**Search among crystals of space group P3m1 for a given estimated Vickers hardness**

Search among 8 crystals of space group P3m1 for an estimated Vickers hardness of 5.9 GPa, within 0.3 GPa. Each candidate is calculated separately with r2SCAN, using VASP. The following table lists the bulk modulus of each candidate, known from earlier calculations.

<table>
<tr><th>candidate</th><th>bulk modulus (GPa)</th></tr>
<tr><td>Al2SbAs</td><td>64</td></tr>
<tr><td>Ga2InN3</td><td>169</td></tr>
<tr><td>GaAlSb2</td><td>55</td></tr>
<tr><td>GaInN2</td><td>160</td></tr>
<tr><td>Ga3SbAs2</td><td>64</td></tr>
<tr><td>Ga2InAs3</td><td>65</td></tr>
<tr><td>Ga2InP3</td><td>81</td></tr>
<tr><td>AlBN2</td><td>261</td></tr>
</table>

The choice is guided by earlier results for crystals of space group P3m1: in these, a higher bulk modulus mostly comes with a higher estimated Vickers hardness.

First candidate: GaInN2, with 11.1 GPa. Too high. Next is a crystal with a lower bulk modulus, namely Ga2InP3 (81 GPa), which gives 7.2 GPa. A straight line through the last two results puts the target at a bulk modulus of about 55 GPa. Of the remaining candidates, GaAlSb2 comes nearest (55 GPa). It gives 5.0 GPa. From the last two results, a straight line places the target near a bulk modulus of 66 GPa. Nearest among those left: Ga2InAs3 (65 GPa). Result: 5.8 GPa. Ga2InAs3 meets the target with 5.8 GPa, after four runs.